### MoSi2 (P6_222): mean nearest-neighbour distance against thickness of a film with (0001) faces

Task: find the thickness of a film with (0001) faces at which MoSi2 (P6_222) has a mean nearest-neighbour distance of 2.4997 Å, within 0.0004 Å. The runs use PET-OMAD-S in UPET. The available settings are 6.6, 8.8, 11 and 13.1 Å, and no others.

The first run is at 8.8 Å. It gives 2.5019 Å. The result is too high. To find which way to go, the next run is at 13.1 Å. It gives 2.5000 Å. That is close enough. The search took two runs.